Selection of a crystal with a given volume per atom from crystals of space group P-3m1

The question is which of 13 crystals of space group P-3m1 has a volume per atom of 27.4 Å³, within 0.8 Å³. The volume per atom is calculated for one candidate at a time with rVV10 in VASP. The candidates are listed with their known mean atomic mass.

```
candidate  mean atomic mass (u)
HfSn3S8                      66
In2Se3                       93
Lu2Ge2O5                     64
ZrSn3Te8                    122
In2Ge2O5                     51
Mg2Al2Se5                    55
Hf3SnS8                      76
ZrVS4                        45
Sr2Bi2Te5                   137
ReSnSe2S2                    88
Ni2RuSi6                     43
SbTe                        125
Ge2Sb2Se5                    87
```

For crystals of space group P-3m1, earlier results indicate that the volume per atom is mostly larger when the mean atomic mass is higher. This trend was applied when selecting candidates.

For Sr2Bi2Te5, the first candidate, a volume per atom of 38.4 Å³ is calculated.

The value lies above the target, and a candidate with a lower mean atomic mass is taken: In2Se3 (93 u), which gives 27.1 Å³.

This crystal matches the target of 27.4 Å³ within the tolerance and is taken as the result of the search.